For TaNbCo4 (R-3m), the question is which biaxial strain in the (0001) plane brings the net spin moment per atom to 0.24 μB within 0.01 μB. Calculations with AM05 in SIESTA 5.4.2 were used to find out. All structures had first been relaxed with PBEsol, and these relaxed structures were then used for the calculations. It should be said that runs could only be carried out at 0, +1.5, +3 and +4.5 %, and no intermediate settings were considered.

The first run, at +4.5 %, gives 0.27 μB. The first run used the setting at one end of the available range, and the value it gave was too high. This meant that only the settings on one side of it were left to try, so the next run used +3 %, which gave 0.22 μB. None of the available settings met the tolerance. The target, 0.24 μB, lies between the results for +3 % and +4.5 %, two neighbouring settings, and +3 % comes closest with 0.22 μB. Drawing a straight line between the two results gives an estimate of about +3.6 % for the target.